Runs with PBEsol in the unnamed plane-wave code are to find the biaxial strain in the (001) plane at which the maximum zone-centre phonon frequency without LO shift of GaCuS2 (I-42d) is 354.30 cm⁻¹, within 0.80 cm⁻¹. Settings other than -1.5, -0.75, 0, +0.75 and +1.5 % cannot be run.

Beginning at 0 %: 356.44 cm⁻¹. The result is too high. To find the direction, a run at −0.75 % follows: 360.30 cm⁻¹. A straight line through the last two results points to about +0.42 %. +0.75 % is the nearest setting and gives 352.53 cm⁻¹. The search ends with no setting in tolerance. The results for the neighbouring settings 0 % and +0.75 % bracket the target of 354.30 cm⁻¹. +0.75 % comes closest, at 352.53 cm⁻¹. Interpolating linearly between them gives about +0.41 %.